LiC (Immm): band gap against biaxial strain in the (001) plane

Target: band gap of LiC (Immm) at 3.00 eV ± 0.01 eV. Variable: biaxial strain in the (001) plane. Method LDA, program GPAW 26.7.0. Runs are available only at -0.8, 0, +0.8 and +1.6 %.

Run 1, at +0.8 %: 3.14 eV. Above target, direction unknown from one point. Second run at 0 % gives 3.07 eV. From a linear fit to the last two runs, target near -0.80 %. Closest setting -0.8 % gives 3.00 eV. The result is close enough to 3.00 eV. Search ends.

For reference, the runs in the order performed:

```
strain (%)  band gap (eV)
0.8                  3.14
0                    3.07
-0.8                 3.00
```